This search aims to find the biaxial strain in the (0001) plane at which MgAl2SiO6 (P-3m1) attains a band gap of 1.67 eV, to within 0.09 eV, using PBEsol+D3(BJ) calculations in SIESTA 5.4.2. Runs were possible at -3, -1.5, 0, +1.5 and +3 % and at no other settings, which limits the question to these points.

At +3 %, the initial run gives 0.77 eV. With the first run at a limit of the range and its value too low, the search could move in one direction only. It turned next to +1.5 %, and the result was 1.12 eV. Drawing a straight line through the last two results places the target near -0.9 %. The run at -1.5 %, the nearest possible setting, gives 1.94 eV. A straight line through the last two runs reaches the target at about -0.5 %. The nearest available setting is 0 %, which gives 1.51 eV. No setting reached the target. The neighbouring settings -1.5 % and 0 % bracket 1.67 eV, but neither result falls within the tolerance. The closer of the two is 0 %, at 1.51 eV, and a straight line between the two results reaches the target at about -0.6 %.